The task is to find, among 15 crystals that contain calcium, one whose band gap equals 4.146 eV to within 0.200 eV. Candidates are calculated one after another with HSE06, using VASP 6.6.1. Relaxation of the crystal structures preceded these calculations and was carried out with PBEsol.

For each candidate, the mean atomic mass is available in advance, as shown here.

| candidate | mean atomic mass (u) |
|---|---|
| Ca3Sb2 (P-3m1) | 73 |
| Ca2FeCuO4 (P4/mmm) | 33 |
| CaZr3Pb2O9 (P4mm) | 58 |
| CaInAs (P6_3/mmc) | 77 |
| SrCaTi2O6 (P4mm) | 32 |
| SrCaTi2O6 (Amm2) | 32 |
| SrCaMg4Sb4 (P2/m) | 71 |
| CaMgAsI (Pmm2) | 67 |
| CaH12Cl2O6 (P321) | 10 |
| BaCaAsI (Pmm2) | 95 |
| CaIF (P4/nmm) | 62 |
| CaMgFeH6 (F-43m) | 14 |
| CaLi2ZrS4 (Pc) | 34 |
| SrCaZr2O6 (P4/mmm) | 41 |
| Ca2ZrTiO6 (Fm-3m) | 32 |

Earlier results for crystals that contain calcium show that those with a higher mean atomic mass mostly have a smaller band gap, and this guides the choice among the candidates.

Calculated first, CaLi2ZrS4 has a band gap of 2.632 eV.

With the value below the target, CaMgFeH6 is chosen for its lower mean atomic mass of 14 u. Its result is 4.065 eV.

That matches the target of 4.146 eV, so this crystal is the one being looked for.